Finding a target density among crystals of four elements

Among 10 crystals of four elements, which one has a density of 5.5 g/cm³ (within 0.1 g/cm³)? We compute candidates singly with PBEsol in CP2K 2026.2.

The candidates and their known mean atomic masses:

```
candidate   structure  mean atomic mass (u)
YV2InO8           I-4                 36.13
NbCu2BrN2       P-6m2                 54.65
GaSb2As2P        Imm2                 82.34
Co2NiPdSi8       C2/m                 42.30
TiSnPb2O6        Amm2                 67.70
YCoTeSe          P3m1                 88.60
ZrTaNb2N4        R-3m                 64.25
BaSrZr2O6      P4/mmm                 50.34
Mg2ZnCdO4      P4/mmm                 36.30
Na3LuY2S6        C2/m                 51.18
```

For crystals of four elements, earlier results link a higher mean atomic mass mostly to a higher density. We pick candidates with this in mind.

The first candidate is ZrTaNb2N4, and its density comes out as 9.9 g/cm³.

That is too high, so we take a crystal with a lower mean atomic mass: Mg2ZnCdO4, with 36.30 u. It gives 5.6 g/cm³.

This meets the target 5.5 g/cm³, so this crystal is the one we look for. The search ends after two runs.